### Finding a crystal with a chosen ionisation energy among films that contain vanadium

The task is to find a crystal among 11 films that contain vanadium whose ionisation energy is 4.5 eV. A deviation of 0.1 eV is allowed. We calculate one candidate after another with PBEsol in Quantum ESPRESSO 7.5. We start from known values. The table shows the band gap of each candidate, taken from earlier calculations.

```
candidate      crystal structure    film  band gap (eV)
LaYV2O8(100)               I-4m2   3.6 Å            3.3
VTlO3(010)                  Pbcm  21.9 Å            2.7
VGaS4(110)                  Cmcm   5.6 Å            0.9
LiVF4(110)                I4_1/a   6.9 Å            0.7
TaVO5(010)                P2_1/m   7.4 Å            1.7
V2Zn2O7(110)                C2/m  15.1 Å            2.1
YVO4(110)               I4_1/amd  10.0 Å            2.7
VSbTe4(100)               Pmn2_1   3.6 Å            0.6
VGaC2(11-20)              P6_3mc   8.2 Å            0.4
V2O5(010)                   Pmmn  11.7 Å            1.2
VTl2CS(11-20)              P-6m2   3.5 Å            0.3
```

Earlier data on films that contain vanadium help here. In these, the ionisation energy is mostly higher where the band gap is larger. This tells us which candidate to try.

The first candidate is V2O5(010). Its ionisation energy comes out as 6.7 eV.

Too high. We move to a smaller band gap and choose VTl2CS(11-20) (0.3 eV). The result is 3.6 eV.

The last two results give a linear estimate. The target should lie at a band gap of about 0.6 eV. Among those left, VSbTe4(100) is closest at 0.6 eV. It yields 5.0 eV.

A linear estimate from the last two results points to a band gap near 0.5 eV. The closest remaining candidate is VGaC2(11-20) (0.4 eV). The result is 4.5 eV.

This crystal meets the tolerance. The search ends after four runs.